# Finding the biaxial strain in the (0001) plane that gives Ta2Nb3N5 (P-6m2) a chosen volume per atom

For Ta2Nb3N5 (P-6m2), what biaxial strain in the (0001) plane gives a volume per atom of 10.640 Å³ within 0.020 Å³? Calculations with PET-OMat-S, done in UPET, will tell us. The calculations can only be run at the following settings: -2.25, -1.5, -0.75 and 0 %.

We begin at 0 % and obtain 11.041 Å³. The result so far is too high. Since stretching a crystal usually gives it more volume, the next setting should lie on the side that corrects this, so we ran -1.5 %, which gave 10.776 Å³.

From a linear estimate based on the last two runs, about -2.27 % should reach the target. The closest setting available is -2.25 %, giving 10.651 Å³. The value is within the tolerance, which completes the search after three runs.